What we set out to find was the pressure that brought the maximum atomic spin moment of Mn2PCl (R-3m) to 3.566 μB within 0.010 μB, using PBE calculations in VASP 6.6.1. Only the settings 0, 1.5, 3, 4.5 and 6 GPa are admissible for the calculations.

At 0 GPa, the starting point, the calculation gave 3.784 μB. That first run, at the outermost setting, gave a value that was too high. Nothing lay past it, so we went the other way to 1.5 GPa, and the result was 3.730 μB. The linear estimate from the last two runs put the target at about 6.1 GPa, so we went to 6 GPa, the nearest available setting. That gave 3.566 μB. This result was close enough to the target of 3.566 μB, and the search ended after three runs.